We determine, through calculations with PET-OMat-S in UPET 0.3.1, the strain along [010] under uniaxial stress at which the mean nearest-neighbour distance of Zr2TiNiSi4 (Pm) equals 2.5041 Å within 0.0009 Å. Because the runs could be performed only at -3, -2, -1 and 0 %, the search for the wanted value is restricted to these settings.

The search opens with a run at 0 %, which gives 2.5117 Å. The value so far was too high. Because stretching a crystal usually moves its atoms apart, the next run used -2 %, which gave 2.5021 Å. Because the target lies between the results for -2 % and 0 %, we place the next run at -1 %, which gives 2.5067 Å. Between -2 % and -1 %, two neighbouring settings, the result crosses 2.5041 Å, but neither value is close enough to count. The best available is -2 %, which gives 2.5021 Å. Interpolating linearly between the two suggests that the target would be met at about -1.6 %.